The aim is to identify the pressure for which H7C11N (P2_1/c) exhibits an effective electron mass of 1.25 mₑ within 0.01 mₑ. The calculations employ rVV10 as implemented in the unnamed code. In the present work, only the settings 0, 1, 2 and 4 GPa were accessible to calculation.

We begin at 0 GPa, which gives 1.45 mₑ. A result that is too high at the outermost setting leaves only one direction open. The subsequent run therefore used 2 GPa, for which the value was 1.25 mₑ. This falls within the tolerance, and the search is accordingly concluded.